# Finding the biaxial strain in the (0001) plane that gives NaS (P-62m) a chosen minimum direct gap

This section describes a search for the biaxial strain in the (0001) plane that brings the minimum direct gap of NaS (P-62m) to 1.73 eV, within a tolerance of 0.01 eV. All runs used PBE in GPAW 26.7.0. The setting can take only the values -2, -1, 0, +1 and +2 %, and no other values were available for the calculations.

Starting at 0 %, we obtain 1.65 eV.

This is too low, and a single run does not show in which direction to move, so a second run was made at -2 %. It gives 1.55 eV.

A straight line through the last two runs reaches the target at about +1.6 %. The nearest available setting is +2 %, which gives 1.73 eV.

This is within the tolerance of the target, and the search ends here.